We want the isotropic strain at which the pressure of PbTe (rock salt) reaches 1.8 GPa, within 0.4 GPa, and we find it with PBEsol calculations in the unnamed plane-wave code. Here the calculations cover -3, -2, -1, +1, +2 and +3 % and no other settings.

We start at +3 % and get −3.2 GPa. Right now we are too low. Here the physics helps: compressing the lattice raises the pressure. That points us to +2 %, which gives −2.3 GPa. Fitting a straight line to the last two results, we land at roughly −2.6 %. The closest setting is −3 %, and there we get 5.0 GPa. If we draw a straight line through the last two points, it reaches the target near −0.8 %. We run the closest available setting, −1 %, and get 1.5 GPa. That falls inside the tolerance around the target, and we are done after four runs.